A crystal of required change in volume per atom, sought among silver-doped crystals

The 13 silver-doped crystals considered here are calculated one at a time with r2SCAN in VASP, until one gives a change in volume per atom of 2.36 % within 0.20 %.

Values of the distance to the site's neighbours from earlier calculations are given for each candidate in the table below.

| candidate | crystal structure | defect | mean distance to neighbours (Å) |
|---|---|---|---|
| SiGe3Sn4 | P3m1 | Ag-doped, cell of 32 atoms | 2.5146 |
| YMg | CsCl type | Ag-doped, cell of 32 atoms | 3.1160 |
| Pt | fcc | Ag-doped, cell of 27 atoms | 2.7898 |
| InN | zinc blende | Ag-doped, cell of 32 atoms | 2.2345 |
| HfTiB4 | P6/mmm | Ag-doped, cell of 24 atoms | 2.4752 |
| Cu3Ge | P6_3/mmc | Ag-doped, cell of 24 atoms | 2.6791 |
| SrMg2Sb2 | P-3m1 | Ag-doped, cell of 30 atoms | 2.8925 |
| AlRu | CsCl type | Ag-doped, cell of 32 atoms | 2.6819 |
| Mg3Zn5Te8 | Pmm2 | Ag-doped, cell of 32 atoms | 2.7480 |
| ZnCdTeSe | R3m | Ag-doped, cell of 28 atoms | 2.7082 |
| MgCuO2 | P2_1/m | Ag-doped, cell of 32 atoms | 2.3687 |
| CdSiAs2 | I-42d | Ag-doped, cell of 32 atoms | 2.5838 |
| KBi2 | cubic Laves | Ag-doped, cell of 24 atoms | 3.1818 |

Among silver-doped crystals, a larger distance to the site's neighbours has mostly gone with a smaller change in volume per atom in earlier results, and the choice is guided by this. The first candidate is Ag-doped ZnCdTeSe, with a change in volume per atom of 0.65 %. The value lies below the target, so Ag-doped MgCuO2, whose distance to the site's neighbours of 2.3687 Å is smaller, is calculated next, giving 2.26 %. This crystal meets the target within the tolerance and is the one sought, found after two runs.